This search looks among 13 crystals of space group P3m1 for one whose density equals 4.422 g/cm³, within 0.200 g/cm³. Candidates are calculated one after the other with PBE in CP2K. Each candidate's mean atomic mass is already known. The table below lists these values.

| candidate | mean atomic mass (u) |
|---|---|
| GaIn2As3 | 87.35 |
| CsAu3SbCl | 146.84 |
| ZnCdTe2 | 108.25 |
| YScAlN3 | 33.81 |
| B6Sb2P3N | 34.61 |
| ZrHfAlN3 | 56.45 |
| Si4GeC | 32.83 |
| SiGe11 | 68.92 |
| ZrPbSbN | 108.55 |
| Si2Ge5C | 53.92 |
| TaW2Mo3N6 | 76.71 |
| CdGeAsN | 68.49 |
| ReWMoS9 | 62.88 |

Earlier results for crystals of space group P3m1 show that those with a higher mean atomic mass mostly have a higher density. The next candidate is chosen with this in mind.

Starting with TaW2Mo3N6, the calculated density is 10.567 g/cm³.

To bring the value down, the next candidate should have a lower mean atomic mass. The choice is Si4GeC, at 32.83 u, which gives 3.122 g/cm³.

The last two results, joined by a straight line, meet the target at a mean atomic mass of about 40.49 u. Of the remaining crystals, B6Sb2P3N (34.61 u) is closest. It gives 4.385 g/cm³.

This value matches 4.422 g/cm³ within the tolerance, so this crystal is the one that was looked for.